## Search for a target band gap among crystals that contain gallium

The aim is to find which of 10 crystals that contain gallium has a band gap of 2.9 eV, within 0.1 eV. The band gap is calculated for one candidate at a time with r2SCAN+D3(BJ)-ATM in the unnamed code. From earlier calculations, the volume per atom of each candidate is known. The values are given in the following table.

| candidate | structure | volume per atom (Å³) |
|---|---|---|
| Ga3Sb2As | P3m1 | 26.5 |
| Ga2InN3 | P6_3mc | 12.6 |
| Ga2O3 | P6_3/mmc | 10.1 |
| GaCuO2 | P6_3/mmc | 10.8 |
| Ga5InP6 | Cm | 20.9 |
| GaInGe2Te6 | P312 | 31.2 |
| GaS | R-3m | 21.7 |
| Ga3Sb2As | I-4m2 | 26.4 |
| GaSe | P6_3/mmc | 24.8 |
| Ga3SbAs2 | I-4m2 | 24.4 |

For crystals that contain gallium, earlier results indicate that the band gap is mostly smaller when the volume per atom is larger. This rule guided the next choice.

GaSe is calculated first. Its band gap is 1.5 eV.

The value is below the target, and Ga2InN3, with a smaller volume per atom of 12.6 Å³, is tried next. It gives 1.0 eV.

For Ga2InN3, the result moved away from the target despite the rule of thumb. This indicates that volume per atom alone is not decisive. Because the result is too low, Ga2O3 is calculated next, as its volume per atom of 10.1 Å³ is smaller. It gives 2.9 eV.

Since the result agrees with 2.9 eV, this crystal is the one that was looked for.